## Which of the films that contain cobalt reaches the wanted density of states at the Fermi level

This search goes through 8 films that contain cobalt to find a density of states at the Fermi level of 0.87 states/eV per atom, within 0.04 states/eV per atom. One candidate is calculated at a time, using PBEsol in the unnamed plane-wave code.

For each candidate, the mean nearest-neighbour distance is already known from previous calculations. The table lists these values.

| candidate | crystal structure | film | mean nearest-neighbour distance (Å) |
|---|---|---|---|
| CoB(100) | Pnma | 10.2 Å | 1.929 |
| Co2NiSi6(100) | I4/mmm | 7.5 Å | 2.292 |
| VCoCu(010) | Imm2 | 7.0 Å | 2.406 |
| MnFe2Co(110) | P4/mmm | 5.9 Å | 2.379 |
| Co3Se4(001) | C2/m | 10.6 Å | 2.273 |
| CoNiB2(100) | Pmn2_1 | 4.5 Å | 1.915 |
| CoPdSi2(001) | P2_1 | 13.8 Å | 2.330 |
| CoRh(010) | Amm2 | 7.4 Å | 2.435 |

Among films that contain cobalt, a larger mean nearest-neighbour distance mostly goes with a higher density of states at the Fermi level, according to earlier results. The search uses this as a guide.

The first candidate is CoB(100). Its density of states at the Fermi level comes out as 0.43 states/eV per atom.

That is too low, so the next candidate has a larger mean nearest-neighbour distance: Co3Se4(001), with 2.273 Å. It gives 0.88 states/eV per atom.

This crystal is the one that was looked for, and the search ends after two runs.